## Identification of a crystal with a specified Young's modulus among crystals of the Cu3Au type

Among 15 crystals of the Cu3Au type, the one with a Young's modulus of 75.6 GPa, within 10.0 GPa, is sought. The Young's modulus is calculated with PBE in the unnamed code for one candidate at a time. Earlier calculations provide the mean nearest-neighbour distance for each candidate. These values are collected below.

```
candidate  mean nearest-neighbour distance (Å)
TiZn3                                    2.773
Sc3Tl                                    3.208
YAl3                                     3.014
YGa3                                     3.027
TaRu3                                    2.756
La3In                                    3.591
HfIr3                                    2.806
TiPd3                                    2.775
InAg3                                    2.995
TaCo3                                    2.571
YPb3                                     3.464
YIn3                                     3.290
CoAu3                                    2.867
LuGa3                                    2.980
Cu3Pt                                    2.636
```

Candidates are selected using a trend found in earlier results for crystals of the Cu3Au type: those with a larger mean nearest-neighbour distance mostly have a lower Young's modulus. The search starts with Cu3Pt, which gives 148.7 GPa. A larger mean nearest-neighbour distance is sought in the next candidate because the last result lies above the target. This leads to HfIr3, with 2.806 Å, which gives 392.5 GPa. The calculation of HfIr3 does not follow the rule of thumb, as the result moved away from the target. Other factors besides the mean nearest-neighbour distance are thus involved, and the search continues. A larger mean nearest-neighbour distance is sought in the next candidate because the last result lies above the target. This leads to La3In, with 3.591 Å, which gives 46.9 GPa. From the last two results, a linear estimate points to a mean nearest-neighbour distance of roughly 3.526 Å. Among those left, YPb3 is closest with 3.464 Å. It returns 27.1 GPa. Contrary to expectation, YPb3 gives a value further from the target. This indicates that the mean nearest-neighbour distance is not all that counts, and further candidates are considered. A smaller mean nearest-neighbour distance is sought in the next candidate because the last result lies below the target. This leads to Sc3Tl, with 3.208 Å, which gives 71.6 GPa. The search ends here, since this crystal reaches the target of 75.6 GPa within the tolerance after five runs.